### Which biaxial strain in the (100) plane puts the mean nearest-neighbour distance of ZrHfAs4 (Pmn2_1) where I want it

I want to find the biaxial strain in the (100) plane at which the mean nearest-neighbour distance of ZrHfAs4 (Pmn2_1) reaches 2.6667 Å, within 0.0030 Å, using LDA calculations in VASP. The settings open to me are -3, -1.5, 0, +1.5 and +3 %, and nothing else.

Run 1 at 0 %: 2.6839 Å. The current value is too high, and stretching a crystal usually moves its atoms apart. That points me to -3 %, which came out at 2.6561 Å.

By a straight line through the last two results, the target lies at about -1.9 %. I ran the nearest setting, -1.5 %, and got 2.6683 Å. Good enough: the result is within tolerance, and I made three runs in total.